## Screening crystals that contain zinc for a target formation energy

The target is a formation energy of −1.66 eV/atom, within 0.07 eV/atom. There are 13 crystals that contain zinc to choose from. Each is calculated in turn with TPSS in VASP. The table below gives the mean atomic mass of each candidate, which is already known.

| candidate | mean atomic mass (u) |
|---|---|
| ZnSnO3 (R3c) | 46.42 |
| HfZnO3 (R3c) | 58.37 |
| ZnHg3 (Cu3Au type) | 166.79 |
| Zn3Te2Se (Imm2) | 88.39 |
| ZnGeO3 (R3c) | 37.20 |
| ZnCu (CsCl type) | 64.46 |
| MgZn3O4 (I-42m) | 35.56 |
| Zn2SeS (P3m1) | 60.45 |
| ZnSe (wurtzite) | 72.18 |
| Zn4TeSeS2 (Pmm2) | 66.53 |
| SrZnPF (P4/nmm) | 50.74 |
| Ba2ZnN2 (I4/mmm) | 73.61 |
| Zn2GeSn2O8 (C2/m) | 43.75 |

We choose candidates using a trend in earlier results for crystals that contain zinc. In these, the formation energy is mostly higher when the mean atomic mass is higher. For Zn3Te2Se, the first candidate, the calculated formation energy is −0.49 eV/atom. The value exceeds the target. Zn2GeSn2O8, whose mean atomic mass is lower at 43.75 u, is calculated next. It gives −1.61 eV/atom. This is the crystal we were looking for. No more candidates are needed.